**Finding a target density among crystals that contain aluminium**

Target: a density of 5.5 g/cm³, tolerance 0.3 g/cm³, among 10 crystals that contain aluminium. The calculations use vdW-DF-C09 in SIESTA 5.4.2 and treat one candidate at a time.

The mean atomic mass of every candidate is already known:

| candidate | structure | mean atomic mass (u) |
|---|---|---|
| Al2Ge2S5 | P-3m1 | 39.95 |
| Al2Se3 | P-3m1 | 58.18 |
| MgAlGaO4 | R3m | 26.43 |
| AlBAsN | P-6m2 | 31.68 |
| Al3Ni2Rh | P4/mmm | 50.21 |
| MgAl2SiO6 | P-6m2 | 20.23 |
| InAlN2 | P-4m2 | 42.45 |
| AlGa2Sb3 | Imm2 | 88.62 |
| AlWN2 | P-3m1 | 59.71 |
| Ta3AlCo6Ir2 | Cm | 108.99 |

Earlier results for crystals that contain aluminium show a trend: the mean atomic masses and densities mostly rise together. This trend steers the choice of the next candidate.

1. For Ta3AlCo6Ir2, the first candidate, the calculation gives 13.9 g/cm³.
2. The result exceeds the target. We move to a lower mean atomic mass and pick InAlN2 (42.45 u), which gives 5.4 g/cm³.

The value falls within the tolerance, which makes this the crystal the search looks for.